Our target is a mean nearest-neighbour distance of 2.2362 Å for NbCrAlC (P-6m2), within 0.0010 Å. We vary the biaxial strain in the (11-20) plane and calculate each setting with r2SCAN in GPAW. We treat the settings as a discrete list: 0, +0.8, +1.6 and +2.4 %. A run at any value outside this list is not possible.

We begin at 0 %, which gives 2.2240 Å. So far the result is too low. We know that stretching a crystal usually moves its atoms apart. This points us to +0.8 %, and the run there gives 2.2286 Å.

We fit a straight line to the last two runs and read off about +2.12 %. The run at +2.4 %, nearest to that, gives 2.2385 Å. Since +0.8 % and +2.4 % bracket the target, we try +1.6 %, which lies between them, and get 2.2336 Å. The search ends without a match. Between the neighbouring settings +1.6 % and +2.4 % the result crosses 2.2362 Å, yet both miss the tolerance. +2.4 % gives the nearest value, 2.2385 Å, and the crossing lies at about +2.02 % by linear interpolation.